Searching crystals of four elements for a target minimum direct gap

The task is to find, among 10 crystals of four elements, one with a minimum direct gap of 0.25 eV ± 0.05 eV. Candidates are calculated one by one with PBE in GPAW 26.7.0. The geometries come from an earlier relaxation with r2SCAN+D3(BJ). The mean atomic mass of each candidate is listed below. These values are already known.

| candidate | structure | mean atomic mass (u) |
|---|---|---|
| Ga8Te4Se3S | P3m1 | 83.6 |
| SiSnSe3S | P3m1 | 69.3 |
| Zr2Sn2SeS7 | P3m1 | 60.3 |
| ZrPtSe2S2 | Pm | 84.7 |
| W2Mo2SeS7 | Pm | 71.9 |
| Mo4Te3SeS4 | Pm | 81.2 |
| WMoSe2S2 | P3m1 | 83.6 |
| In4TeSe2S | Cm | 97.1 |
| Ga2In6Te3Se5 | Pm | 100.4 |
| WMo3Se2S6 | Cm | 68.5 |

Earlier results for crystals of four elements show that a higher mean atomic mass mostly goes with a smaller minimum direct gap. This guides the choice among the candidates.

The search starts with Mo4Te3SeS4, whose minimum direct gap is 1.08 eV.

The result is above the target, so a crystal with a higher mean atomic mass comes next. This is Ga2In6Te3Se5, with 100.4 u. Its result is 0.23 eV.

This crystal meets the target of 0.25 eV. The search stops here.